At which biaxial strain in the (001) plane does the strain normal to the plane of NaAs3H2O9 (P-1) come to 1.0 %? The tolerance is 0.1 %. Runs are done with SevenNet-l3i5+D3(BJ) in SevenNet 0.13.0. The choice is limited to -1, -0.5, +0.5 and +1 %. Runs at other settings are not possible.

The search starts at +0.5 %, which gives −0.4 %. Current value: too low. Since a crystal that is stretched in a plane usually gets thinner across it, the search moves toward −0.5 %. The run at −0.5 % gives 0.5 %. The last two points on a straight line give about −1.06 % for the target. The run goes to −1 %, the nearest option, and gives 1.0 %. This lies within the tolerance. The search ends.